Sought is the strain along [110] under uniaxial stress at which Ba2HfTiO6 (P4/mmm) has a density of 7.04 g/cm³, within 0.01 g/cm³. Calculations with PET-OMat-S in UPET 0.3.1 are used. Only 0, +0.8, +1.6 and +2.4 % are supported as settings for new runs.

A first run is made at 0 %, giving 7.10 g/cm³.

It is known that stretching a crystal usually lowers its density. With the current value too high, +1.6 % was therefore chosen next, and 7.04 g/cm³ was obtained. This result lies within the tolerance of the target value, so no further runs were made.